Sought: the biaxial strain in the (0001) plane that gives SiC (P6_3mc) a strain normal to the plane of -0.232 % ± 0.050 %. Method: Tersoff. Program: LAMMPS. Calculations are available only at -2, -1, +1 and +2 %.

Starting at -1 %, the value obtained is 0.247 %. The result is too high. The next setting, +1 %, was taken on the side indicated by the fact that a crystal that is stretched in a plane usually gets thinner across it. It gave -0.227 %. The deviation from the target -0.232 % is within the tolerance, so the search stops here.